**Searching crystals that contain niobium for a wanted density**

We search 14 crystals that contain niobium for a density of 5.4 g/cm³, within 0.3 g/cm³, using PBEsol calculations in VASP 6.6.1, one candidate after another. Each candidate's mean atomic mass is given below. It does not need to be calculated:

| candidate | mean atomic mass (u) |
|---|---|
| Ta3NbN4 (Pmm2) | 86 |
| NbGaNi2 (Heusler) | 70 |
| NbVN2 (P3m1) | 43 |
| ZrHfTi2NbN5 (Imm2) | 53 |
| NbSi2C3 (I-4m2) | 31 |
| Nb2V2CN3 (Imm2) | 43 |
| NbVIr2O8 (Pmmm) | 55 |
| NbAs (WC type) | 84 |
| Nb2WCN2 (Amm2) | 68 |
| MgNbC2 (P4/mmm) | 35 |
| NbIr2RuO8 (Cmmm) | 59 |
| K3NbO8 (I-42m) | 28 |
| Hf2TiNbN4 (Cmmm) | 69 |
| KNbF6 (P4_2/mcm) | 31 |

To pick the next candidate, we use a trend seen in earlier results for crystals that contain niobium: a higher mean atomic mass mostly comes with a higher density.

1. The search begins with K3NbO8, whose density is 3.1 g/cm³.
2. That is too low, so the next candidate should have a higher mean atomic mass: NbVN2, with 43 u. It gives 6.1 g/cm³.
3. That is too high, so the next candidate should have a lower mean atomic mass: MgNbC2, with 35 u. It gives 5.3 g/cm³.

The search among the candidates therefore ends with this crystal, whose result lies within the tolerance.